To find the biaxial strain in the (0001) plane giving Al3InO6 (R3) a minimum direct gap of 3.80 eV (tolerance 0.03 eV), a series of PBEsol calculations was run in VASP. Only the settings -2, -1, 0, +1 and +2 % can be run.

Run 1 at 0 % gives 3.72 eV. The value is too low, and the direction of change is not yet known, so a second run is made at -2 %, giving 3.91 eV.

A straight line through the last two points meets the target at about -0.8 %, so the next run is at -1 %, the nearest available setting. It gives 3.82 eV. This meets the target of 3.80 eV within the tolerance, and the search stops here.

The runs described above are listed below in the order in which they were performed.

| strain (%) | minimum direct gap (eV) |
|---|---|
| 0 | 3.72 |
| -2 | 3.91 |
| -1 | 3.82 |